### Searching among crystals that contain barium for a chosen longitudinal speed of sound

Suppose we need a crystal with a longitudinal speed of sound of 4.4 km/s, within 0.1 km/s, from a set of 10 crystals that contain barium. Calculations with PBE in the unnamed plane-wave code are done for one candidate after another.

The table below lists the mean nearest-neighbour distance of each candidate, taken from earlier calculations.

```
candidate	structure	mean nearest-neighbour distance (Å)
BaHfS3	cubic perovskite	2.7127
Ba2LaSbO6	C2/m	2.2072
BaEu3O4	Pm-3m	2.6063
Ba2SrTi3O9	P-3m1	2.1585
Ba2TiPbO6	Fm-3m	2.1972
Ba2Hf2S3O3	Fmmm	2.4388
BaCaRu2O6	Fm-3m	2.1550
BaSrCa2N2Cl2	R3m	2.6645
BaSrTi2O6	Fm-3m	2.1546
BaHfAl2O6	P4/mmm	2.0110
```

For crystals that contain barium, a larger mean nearest-neighbour distance mostly goes with a lower longitudinal speed of sound, as earlier results show. We use this to choose among the candidates. A first calculation for BaCaRu2O6 yields a longitudinal speed of sound of 6.5 km/s. Being above the target, this points to a larger mean nearest-neighbour distance, so we try BaEu3O4 at 2.6063 Å. It yields 4.5 km/s. This is the crystal we wanted, and the search ended after two runs.